# Looking among crystals of space group P4/mmm for one with the wanted effective electron mass

We want to find, among 11 crystals of space group P4/mmm, one with an effective electron mass of 0.65 mₑ, give or take 0.02 mₑ. I calculate the effective electron mass with PBEsol in GPAW for one candidate after the other.

For reference, these are the band gaps of the candidates, known from earlier calculations:

```
candidate  band gap (eV)
K2TaSbO6            0.66
Cs2SnPbF6           1.75
CsRbSe              1.82
BaSrZr2O6           3.19
BaSrHf2O6           3.59
Li2SnPbI6           0.45
Ba3GeSe4            1.17
ScH2F               2.02
Al2GaF9             4.93
BaSrTi2O6           1.80
HfAl2PbO6           2.17
```

Earlier results for crystals of space group P4/mmm show that those with a larger band gap mostly have a larger effective electron mass, so I used that to guide the choice. First came Cs2SnPbF6. Its effective electron mass came out at 0.37 mₑ. That is too low, so the next candidate has a larger band gap: BaSrZr2O6, with 3.19 eV. It gave 0.48 mₑ. Since the result is below the target, I moved to a larger band gap and took BaSrHf2O6 (3.59 eV), which gave 0.46 mₑ. Here the rule of thumb failed: BaSrHf2O6 moved the result away from the target. Other things besides the band gap play a part, and the search went on. Since the result is below the target, I moved to a larger band gap and took Al2GaF9 (4.93 eV), which gave 0.65 mₑ. Since that is close enough to 0.65 mₑ, this crystal is the one the search was meant to find, and the search ends after four runs.